Goal: find the thickness of a film with (110) faces at which the band gap of GaAlSb2 (I-42d) reaches 1.973 eV, within 0.040 eV. Calculations with HISS+SOC in the unnamed code answer this. Structures were relaxed beforehand with HSE06. Calculations are available at 4.3, 8.7, 13 and 17.4 Å and at no other settings.

Run one is at 8.7 Å and gives 1.331 eV.
That is too low, and one run does not show which way to go, so a second run is made at 17.4 Å. It gives 1.194 eV.
Wrong direction. Going to the other side, to 4.3 Å, gives 1.958 eV.
Target reached within the tolerance after three runs, so no further runs are needed.

The runs, in the sequence they were carried out:

```
thickness (Å),band gap (eV)
8.7,1.331
17.4,1.194
4.3,1.958
```